I searched 12 crystals that contain indium for a Debye temperature of 401.82 K within 10.00 K. The Debye temperature of each candidate was computed individually with MACE-MPA-0 in MACE. Earlier calculations provide the following values of the volume per atom for the candidates.

```
candidate   structure  volume per atom (Å³)
InCuSeS          Pmm2                 23.60
InAu2          I4/mmm                 19.98
In2PbO4            Cc                 19.45
MgIn4CdO8       F-43m                 13.84
GaIn3S6            R3                 21.65
GaInSb2          C222                 26.09
Ga2InSbAs2       P3m1                 27.87
YScInN3          P2/m                 13.16
InAgSn2         P-6m2                 27.07
In4SbP3         I-42m                 28.65
In6P5N           P31m                 24.26
YInCu2O4         C2/m                 15.19
```

Earlier results show a tendency among crystals that contain indium: a larger volume per atom mostly goes with a lower Debye temperature. This served as a guide for the choice. I began with InAu2, which gave 132.69 K. This is too low, so I turned to a crystal with a smaller volume per atom: YScInN3, whose volume per atom is 13.16 Å³. It gave 565.30 K. I estimated the required volume per atom at about 15.74 Å³ with a straight line through the last two points. YInCu2O4, at 15.19 Å³, was the closest match left and gave 329.31 K. A straight line through the last two results put the target at a volume per atom of about 14.57 Å³. Of the remaining candidates, MgIn4CdO8 came nearest (13.84 Å³) and gave 395.64 K. Its value matches the target of 401.82 K within the tolerance, so this is the crystal I was looking for.